Selecting from crystals of space group I4/mmm that contain germanium by lattice parameter a

Task: among 9 crystals of space group I4/mmm that contain germanium, find one whose lattice parameter a is 4.1261 Å, within 0.0300 Å. The lattice parameter a comes from AM05 calculations in VASP 6.6.1, done one at a time.

For each candidate, the mean atomic mass is already available:

| candidate | mean atomic mass (u) |
|---|---|
| CeNi2Ge2 | 80.6 |
| SrAg2Ge2 | 89.7 |
| Ba2GeO4 | 58.8 |
| CeCu2Ge2 | 82.5 |
| SiGe2 | 57.8 |
| CeAg2Ge2 | 100.2 |
| TiTaGe | 100.5 |
| SrNi2Ge2 | 70.1 |
| TiVGe | 57.1 |

The search relies on a trend seen in earlier results for crystals of space group I4/mmm that contain germanium. Those with a higher mean atomic mass mostly have a larger lattice parameter a.

1. TiVGe is calculated first. The result is 3.5595 Å.
2. The result is below the target. A crystal with a higher mean atomic mass is next, CeCu2Ge2 at 82.5 u, and it gives 4.0995 Å.

The result meets the target value 4.1261 Å. This crystal is the one sought, found after two runs.